## A target ionisation energy among sheets that contain silicon

Calculations with PBEsol+D3(BJ) in SIESTA are made, candidate by candidate, to find which of 8 sheets that contain silicon reaches an ionisation energy of 7.475 eV within 0.060 eV. Earlier calculations give the band gap of every candidate, as listed in the following table.

| candidate | band gap (eV) |
|---|---|
| Cd3SiPb2Cl18 | 1.27 |
| SiGeSn2Se6S2 | 0.36 |
| SiGeSn2Se4S4 | 0.40 |
| Mg3SiPb2Cl18 | 1.42 |
| SiGeSn2S8 | 0.68 |
| Zn3SiPb2Cl18 | 1.30 |
| SiGeSn2Se2S6 | 0.50 |
| Hg3SiPb2Cl18 | 1.12 |

Among sheets that contain silicon, a larger band gap has mostly gone with a higher ionisation energy in earlier results. The choice of candidate is guided by this.

1. Calculation of the first candidate, SiGeSn2Se2S6, yields 6.072 eV.
2. As the last value lies below the target, Cd3SiPb2Cl18, with a larger band gap of 1.27 eV, follows. It yields 7.465 eV.

This is the crystal that was looked for. The search is concluded after two runs.